## A search among crystals of space group I4/mmm for a prescribed mean nearest-neighbour distance

Among 10 crystals of space group I4/mmm, one with a mean nearest-neighbour distance within 0.05 Å of 2.59 Å is sought. Calculations are performed with PBE in Quantum ESPRESSO for a single candidate at a time. Known values of the mean atomic mass are listed for each candidate in the table below.

| candidate | mean atomic mass (u) |
|---|---|
| SrLi2Ta2O7 | 47.9 |
| Au5Pd3 | 163.0 |
| LaIr2Si2 | 115.9 |
| Y2ScAlN4 | 38.2 |
| Sn | 118.7 |
| MnGaNi2 | 60.5 |
| V2O5 | 26.0 |
| Fe3Ni2 | 57.0 |
| Ba3Ru2O7 | 60.5 |
| La | 138.9 |

In earlier results for crystals of space group I4/mmm, the crystals with a higher mean atomic mass mostly also have a larger mean nearest-neighbour distance. The search makes use of this.

For Ba3Ru2O7, the first candidate, the mean nearest-neighbour distance comes out as 2.21 Å. The value is below the target. A higher mean atomic mass is therefore sought, and LaIr2Si2 (115.9 u) is calculated next, giving 2.58 Å. The search among the crystals is therefore complete, with this crystal meeting the target of 2.59 Å.